## Finding the thickness of a film with (010) faces at which SrW2O6 (C2/m) reaches a target electron affinity

Using LDA in VASP, we search for the thickness of a film with (010) faces at which the electron affinity of SrW2O6 (C2/m) equals 4.97 eV within 0.02 eV. For the geometry, we used structures that had already been relaxed with HSE06. The available runs cover 4.4, 8.8, 13.2 and 17.6 Å, and no other settings.

The first run, at 4.4 Å, gives 4.25 eV. With 8.8 Å, the next run gives 4.61 eV. This is the only direction left, because the first run used the last setting at one end of the range and its value was too low. This is an improvement, but not yet enough, so we continue to 17.6 Å and get 4.96 eV. The result is within the tolerance, and the search is finished after three runs.